### The density of GaP (zinc blende) as a function of the pressure

Using VASP with PBEsol, we search for the pressure at which the density of GaP (zinc blende) comes to 4.26 g/cm³ within 0.01 g/cm³. Runs are only possible at the following settings: 0, 0.5, 1 and 2 GPa.

At 0 GPa, the starting point, the result is 4.17 g/cm³.
It is well established that pressure raises the density. With the current value too low, the sensible next choice is 0.5 GPa, and it yields 4.19 g/cm³.
A straight line through the last two runs reaches the target at about 2.25 GPa. The nearest available setting is 2 GPa, which gives 4.26 g/cm³.
Since this lies within the tolerance, no further runs are needed.

Here are all of the runs from this part, in the order in which they were made.

| pressure (GPa) | density (g/cm³) |
|---|---|
| 0 | 4.17 |
| 0.5 | 4.19 |
| 2 | 4.26 |